# Tuning the band gap of SiC (zinc blende) through the thickness of a hydrogen-capped film with (110) faces

At what thickness of a hydrogen-capped film with (110) faces does the band gap of SiC (zinc blende) reach 2.87 eV, within 0.03 eV? Calculations with SCAN in VASP answer the question. The crystal structures were relaxed beforehand with r2SCAN. Runs were possible at a fixed set of values, namely 4.6, 6.2, 7.7 and 9.2 Å.

The search begins at 9.2 Å, which gives 2.40 eV. The first result, from an end of the range, was too low. All remaining settings lie on one side of it. The next choice is 6.2 Å. That run returns 2.85 eV. That is within the tolerance, so the search ends here.